At which pressure does the density of La2RuBiO6 (R3) come to 8.250 g/cm³, within 0.020 g/cm³? This is determined below with PBE in VASP. The settings considered here are restricted to 2.5, 5, 7.5 and 10 GPa.

An initial run is made at 7.5 GPa and results in 8.102 g/cm³.

It is known that pressure raises the density. With the current value too low, the calculation was therefore repeated at 10 GPa, which yielded 8.236 g/cm³. This lies within the tolerance, and the search was concluded after two runs.